### Matching a target gap between filled and empty levels within point defects in crystals that contain nitrogen

Our aim is a crystal with a gap between filled and empty levels of 1.57 eV, within 0.10 eV, among 10 point defects in crystals that contain nitrogen. We calculate candidates one after the other with r2SCANh in the unnamed code.

The following table collects the distance to the site's neighbours of the candidates from earlier calculations.

| candidate | crystal structure | defect | mean distance to neighbours (Å) |
|---|---|---|---|
| Al6C3N2 | R-3m | Ga-doped, cell of 44 atoms | 1.930 |
| ScN | rock salt | Y-doped, cell of 54 atoms | 2.322 |
| Ca2NiN2 | I4/mmm | O-doped, cell of 30 atoms | 1.860 |
| TaNO | C2/m | Pb-doped, cell of 48 atoms | 2.260 |
| Si3N4 | P6_3/m | 8.33% Nb | 1.962 |
| InN | wurtzite | Na-doped, cell of 48 atoms | 2.348 |
| Zn2PN3 | Cmc2_1 | 25% Sb | 1.954 |
| AgBC4N4 | P-43m | As-doped, cell of 40 atoms | 1.640 |
| MgSiN2 | Pna2_1 | 12.5% Sb | 2.402 |
| AlN | wurtzite | Br-doped, cell of 72 atoms | 2.448 |

Earlier results for point defects in crystals that contain nitrogen show that those with a larger distance to the site's neighbours mostly have a smaller gap between filled and empty levels, and this guides the choice.

First we calculate Zn2PN3 with 25% Sb and obtain 3.04 eV. We are above the target and move to a larger distance to the site's neighbours: Pb-doped TaNO, at 2.260 Å, yields 1.56 eV. The result identifies this crystal as the one sought, which completes the search.